For Ga2O3 (R-3c), we want to find the pressure at which the minimum direct gap comes to 5.24 eV, within 0.03 eV. We answer this with calculations using GLLB-SC in GPAW 26.7.0. The atomic positions and cell shapes come from an earlier relaxation with PBEsol. Before we look for an answer, keep in mind that calculations can only be run at a fixed set of settings, namely 0, 3, 6 and 12 GPa.

Our first calculation is at 0 GPa, and the result is 5.05 eV.

A value that is too low at an extreme setting narrows the search a good deal: only the settings on one side are left. Following this, we move on to 3 GPa. The calculation gives 5.23 eV.

That result lies within the tolerance, and we can stop here. The search took two runs.